Finding the biaxial strain in the (100) plane that sets the in-plane stress of Y2MgGe2 (P4/mbm)

Which biaxial strain in the (100) plane brings the in-plane stress of Y2MgGe2 (P4/mbm) to 3.3 GPa? We accept results within 0.4 GPa. Each run is done with VASP 6.6.1 at the PBEsol level. Runs are only possible at -3, -1.5, +1.5 and +3 %.

Run 1 is at +3 % and gives 4.2 GPa. The search stands at a value that is too high. It is known that more stretching needs more tensile stress. Following that, the next setting is -1.5 %. It gives -2.5 GPa.

The runs at -1.5 % and +3 % lie on either side of the target. A run at +1.5 %, between them, gives 2.2 GPa. None of the available settings hits the target of 3.3 GPa. It sits between the results for the adjacent settings +1.5 % and +3 %. Both are outside the tolerance. Of the two, +3 % is closer, with 4.2 GPa. Linear interpolation reaches the target at about +2.3 %.